Searching among crystals of space group Cm that contain nitrogen for a crystal with a chosen band gap

Among 9 crystals of space group Cm that contain nitrogen, one with a band gap of 0.807 eV within 0.070 eV is sought. The calculations use PW91 in SIESTA, one candidate at a time. The crystal structures used here had been relaxed beforehand with PBE.

Each candidate comes with a known mean atomic mass, listed here.

| candidate | mean atomic mass (u) |
|---|---|
| SiGe2Sn3N8 | 46 |
| ScAl2GaIn2N6 | 40 |
| TaNbN2 | 75 |
| TaNbCN | 75 |
| Zr2HfTiN4 | 58 |
| ScGa3In2N6 | 47 |
| YAlGaN3 | 38 |
| ScAl3In2N6 | 37 |
| ScAlGa2In2N6 | 44 |

Guiding the choice is a rule from earlier results for crystals of space group Cm that contain nitrogen: as mean atomic mass rises, band gap mostly falls.

Starting with ScAl2GaIn2N6, the calculation gives 1.522 eV. Since the result is above the target, ScGa3In2N6 is chosen next for its higher mean atomic mass of 47 u. Its result is 1.047 eV. Since the result is too high, TaNbN2 is chosen next for its higher mean atomic mass of 75 u, and it gives 0.000 eV. Since the result is too low, Zr2HfTiN4 is chosen next for its lower mean atomic mass of 58 u, and it gives 0.000 eV. Closest so far is ScGa3In2N6, at 1.047 eV. Based on the results and the search rule, the wanted mean atomic mass lies between 47 u and 58 u, but none of the candidates still untried falls there. The search is therefore closed without a match.